We search 13 crystals with the antifluorite structure for a minimum optical phonon frequency of 234 cm⁻¹, within 5 cm⁻¹. One candidate is calculated at a time, with r2SCAN in GPAW. The mean atomic mass is already known for each candidate:

| candidate | mean atomic mass (u) |
|---|---|
| Mg2Ge | 40 |
| Ga2Pt | 112 |
| Al2Pb | 87 |
| Cd2Si | 84 |
| Al2Pt | 83 |
| Al2Au | 84 |
| Li2Se | 31 |
| Mg2Sn | 56 |
| In2Ni | 96 |
| Ag2Pb | 141 |
| In2Pt | 142 |
| In2Si | 86 |
| Mg2Sb | 57 |

Earlier results for crystals with the antifluorite structure show that those with a higher mean atomic mass mostly have a lower minimum optical phonon frequency. This guides the choice. First we calculate Ga2Pt. The minimum optical phonon frequency is 163 cm⁻¹. This falls short. The next candidate, Al2Pt, has a lower mean atomic mass of 83 u. Its result is 236 cm⁻¹. This crystal is the match. The search took two runs.